### A search among crystals of space group Fm-3m for a prescribed density

The aim is to identify, from 16 crystals of space group Fm-3m, a crystal whose density equals 6.262 g/cm³ with a tolerance of 0.300 g/cm³. Candidates are calculated one after another with HSE06 in the unnamed code. For each candidate, the mean atomic mass is available in advance and is shown below.

<table>
<tr><th>candidate</th><th>mean atomic mass (u)</th></tr>
<tr><td>TiPd7</td><td>99.1</td></tr>
<tr><td>Sr2ScRuO6</td><td>41.7</td></tr>
<tr><td>Sr2ZrPdO6</td><td>46.9</td></tr>
<tr><td>KBaV2O6</td><td>37.4</td></tr>
<tr><td>TaMo3</td><td>117.2</td></tr>
<tr><td>BaSrGe2O6</td><td>46.6</td></tr>
<tr><td>Ba2TlRuO6</td><td>67.6</td></tr>
<tr><td>Ba2TaAsO6</td><td>62.7</td></tr>
<tr><td>Ba2LiRuO6</td><td>47.9</td></tr>
<tr><td>Mg2Sc6N</td><td>36.9</td></tr>
<tr><td>Mg2Sc6C</td><td>36.7</td></tr>
<tr><td>Zn2Ni6C</td><td>55.0</td></tr>
<tr><td>Ba2ZrSnO6</td><td>58.1</td></tr>
<tr><td>Ca2AlRuO6</td><td>30.4</td></tr>
<tr><td>TiMo3</td><td>83.9</td></tr>
<tr><td>Ba2TaGaO6</td><td>62.1</td></tr>
</table>

Among crystals of space group Fm-3m, previous calculations show that a higher mean atomic mass generally accompanies a higher density. The selection is informed by this correlation.

The search starts with Mg2Sc6C, yielding 2.784 g/cm³. The result is below the target, so Ba2TlRuO6, with a higher mean atomic mass of 67.6 u, is calculated next and gives 7.848 g/cm³. From a linear estimate through the last two points, the target should lie at a mean atomic mass of approximately 57.9 u. We therefore calculate Ba2ZrSnO6 (58.1 u), the nearest remaining candidate, obtaining 6.725 g/cm³. A linear estimate from the last two results suggests that the target corresponds to a mean atomic mass near 54.2 u. The nearest remaining candidate is Zn2Ni6C, with 55.0 u, which yields 8.662 g/cm³. With Zn2Ni6C, the result diverges from the target despite the rule of thumb, suggesting that factors other than the mean atomic mass also play a role. The search goes on. Since the result lies above the target, the next candidate should have a lower mean atomic mass. The choice is Mg2Sc6N (36.9 u), giving 2.894 g/cm³. A linear estimate based on the two latest results gives a mean atomic mass of about 47.5 u. The closest remaining crystal, Ba2LiRuO6 (47.9 u), yields 6.123 g/cm³. This crystal therefore meets the criterion of 6.262 g/cm³, and the search concludes after six runs.